Calculations with LDA in VASP are used to find the biaxial strain in the (001) plane that gives TiTaSi2Ge2 (F222) a strain normal to the plane of −0.41 %, with a tolerance of 0.07 %. Runs are available at -1.6, -0.8, +0.8 and +1.6 % and at no intermediate or further settings.

Starting at −1.6 %, the calculated value is 0.71 %.
It is known that a crystal that is stretched in a plane usually gets thinner across it. With the current value too high, this points to −0.8 % as the next setting. The run gave 0.36 %.
A linear estimate from the last two results gives about +0.96 %. The closest setting that can be used is +0.8 %, and it gives −0.37 %.
Since this is close enough to −0.41 %, the search is complete.

The runs described above are listed in the following table in order of execution.

| strain (%) | normal strain (%) |
|---|---|
| −1.6 | 0.71 |
| −0.8 | 0.36 |
| 0.8 | −0.37 |